A chosen band gap sought among crystals of space group P-43m

A crystal with a band gap of 3.8 eV, within 0.1 eV, was sought among 11 crystals of space group P-43m. The band gap was calculated for one candidate after another with PBE0@PBE in GPAW. Before these calculations, the structures were relaxed with PBE. The candidates are listed below together with their mean atomic mass, known from before.

| candidate | mean atomic mass (u) |
|---|---|
| GaIn3P4 | 67.3 |
| SnC7 | 25.3 |
| Al3BN4 | 18.5 |
| GaB3As4 | 50.2 |
| MgZn3O4 | 35.6 |
| Ga4AsP3 | 55.8 |
| Si7Sn | 39.4 |
| Cd4Te3S | 108.1 |
| Mg4ZrN4 | 27.2 |
| Si3Ge5 | 55.9 |
| Ga3InP4 | 56.0 |

Earlier results for crystals of space group P-43m show that those with a higher mean atomic mass mostly have a smaller band gap, and this was used to guide the choice of candidates.

The first calculation was done for Ga4AsP3 and gave a band gap of 2.6 eV. To bring the result up, MgZn3O4 was taken next, as its mean atomic mass of 35.6 u is lower. It gave 3.7 eV. This crystal is therefore the one that was looked for, and the search was ended there.